Which of 10 films with (001) faces has an electron affinity of 4.2 eV, within 0.1 eV? The electron affinity is calculated with LAK in VASP, one candidate at a time. Relaxation of the structures was done earlier, using PBE. Known values of the band gap, from earlier calculations, are listed for each candidate below.

```
candidate      crystal structure                     film  band gap (eV)
CoSbS(001)                 P2_13                    8.8 Å           0.49
GeO2(001)               P4_12_12                    9.1 Å           2.60
Sc3Al2N5(001)                  –  11 Å, Al at the surface           0.86
Ag2CO3(001)               P2_1/m                    5.0 Å           1.82
Sc3In2N5(001)                  –  11 Å, In at the surface           0.86
SnO2(001)               I4_1/amd                   20.8 Å           0.42
SrO(001)               rock salt                    7.8 Å           2.64
LuScO3(001)                 C2/m                    5.9 Å           4.04
NaBiO2(001)                 C2/c                    9.6 Å           2.35
ZrSnO4(001)             I4_1/amd                    3.4 Å           0.93
```

Among films with (001) faces, a larger band gap mostly goes with a smaller electron affinity, according to earlier results. The search uses this as a guide. For a start, ZrSnO4(001) is taken. Its electron affinity is 5.6 eV. The value lies above the target, so the next candidate needs a larger band gap. Ag2CO3(001), with 1.82 eV, gives 4.3 eV. That settles it: this is the crystal that was looked for.